### Matching a prescribed effective electron mass within a set of crystals of three elements

Calculations with GLLB-SC in GPAW 26.7.0 are used, one candidate at a time, to find which of 9 crystals of three elements has an effective electron mass of 0.40 mₑ to within 0.02 mₑ. Structural relaxation had already been done with r2SCAN, and the calculations use those structures. Values of the minimum direct gap, known from earlier calculations, are collected below for all candidates.

| candidate | structure | minimum direct gap (eV) |
|---|---|---|
| Ga2TeSe2 | P1 | 2.095 |
| BaPbO3 | Imma | 0.438 |
| Ga2PbTe4 | Cccm | 1.502 |
| SiGeO4 | Fmmm | 7.306 |
| Ge3SnO8 | C2/m | 3.219 |
| KCdF3 | cubic perovskite | 7.999 |
| BPO4 | I-4 | 12.080 |
| ZnCd3Te4 | Cm | 1.360 |
| TiSiO4 | P-3m1 | 5.621 |

As earlier results for crystals of three elements show, those with a larger minimum direct gap tend to have a larger effective electron mass, which serves as a guide in choosing candidates.

With KCdF3 as the first candidate, the result is 0.53 mₑ.

To bring the value down, the next candidate is SiGeO4, whose minimum direct gap is smaller at 7.306 eV. The result is 0.59 mₑ.

The result for SiGeO4 moved away from the target, against the rule of thumb, so minimum direct gap is not all that counts. The search continues. With the value too high, TiSiO4 follows, having a smaller minimum direct gap of 5.621 eV. It gives 1.54 mₑ.

With TiSiO4, the result departs from the target rather than approaching it, so minimum direct gap does not account for everything. The search proceeds. With the value too high, BaPbO3 follows, having a smaller minimum direct gap of 0.438 eV. It gives 0.40 mₑ.

With this result inside the tolerance, the search among crystals ends after four runs.